For Al3Ga3AsP5 (P1) we seek the pressure that brings its lattice parameter b to 6.7727 Å, allowing a tolerance of 0.0030 Å. The calculations are run with PBE in VASP. The calculations can be carried out only at the following settings: 0, 0.5, 1, 1.5 and 2 GPa.

At 1 GPa the calculation gives 6.7576 Å. It is known that pressure usually shortens the lattice parameters. With the present result too low, that points us towards 0 GPa, and the calculation there gives 6.7863 Å.

From a linear estimate, about 0.47 GPa should hit the target. The closest available setting is 0.5 GPa, and its result is 6.7718 Å. The value is now close enough to 6.7727 Å, and no further runs are needed.